**Looking through crystals that contain ytterbium for a wanted density**

Candidates: 11 crystals that contain ytterbium. Wanted: a density of 6.3 g/cm³, allowing 0.2 g/cm³. Each is calculated in turn with PBEsol in VASP.

Before starting, the mean atomic mass of each crystal is available, as follows.

| candidate | structure | mean atomic mass (u) |
|---|---|---|
| YbTiWO6 | P4mm | 55.6 |
| YbC6 | P6_3/mmc | 35.0 |
| YbMg2Sb2 | P-3m1 | 93.0 |
| YbZn2Sb2 | P-3m1 | 109.5 |
| Yb3SnO | Pm-3m | 130.8 |
| YbPd2Pb2 | I4/mmm | 160.1 |
| BaYbMg4Bi4 | C2/m | 124.4 |
| YbH2 | Pnma | 58.4 |
| YbNb2O6 | P4/mmm | 50.5 |
| YbMg2 | P6_3/mmc | 73.9 |
| YbNiSb | half-Heusler | 117.8 |

For crystals that contain ytterbium, a higher mean atomic mass has mostly gone with a higher density in earlier results. This guides the choice here. Began with YbTiWO6 and got 7.4 g/cm³. Result above target. Next candidate YbC6, whose mean atomic mass of 35.0 u is lower. It gives 5.8 g/cm³. The last two results, joined by a straight line, meet the target at a mean atomic mass of about 41.4 u. Of the remaining crystals, YbNb2O6 (50.5 u) is closest. It gives 6.4 g/cm³. This is the crystal sought (target 6.3 g/cm³). Search stopped after three runs.